Tuning the band gap of Sr2ZrHfO6 (I4/m) by biaxial strain in the (001) plane

The question is which biaxial strain in the (001) plane gives Sr2ZrHfO6 (I4/m) a band gap of 4.349 eV, allowing a deviation of 0.007 eV. I answer it with the unnamed plane-wave code, at the r2SCAN level. Only the settings -0.8, 0, +0.8 and +1.6 % are open to calculation.

The run at 0 % comes first and gives 4.436 eV. That is too high, and one run does not show which way to go, so I make a second run at -0.8 %. It gives 4.486 eV. On a straight line through the last two runs the target lies at about +1.39 %, so I go to +1.6 %, the nearest setting on offer. It gives 4.347 eV. This meets the target of 4.349 eV within the tolerance, so no further run is needed.